**Finding the right isotropic strain for a chosen volume per atom in SnS2 (2H-MoS2 type)**

For SnS2 (2H-MoS2 type), the aim is a volume per atom of 22.47 Å³, within 0.08 Å³. The question is what isotropic strain gets there, and PBE+D3(BJ) calculations in the unnamed code answer it. Here the choice is restricted: a run can be set up at -1.43, 0, +0.56 and +0.9 %, but nowhere else.

The search opens at +0.9 %, with a result of 22.70 Å³. The result so far is too high, and physics points the way: a stretched lattice has more volume per atom. Moving accordingly to +0.56 % gives 22.47 Å³. That meets the target within the tolerance, so no further runs are needed.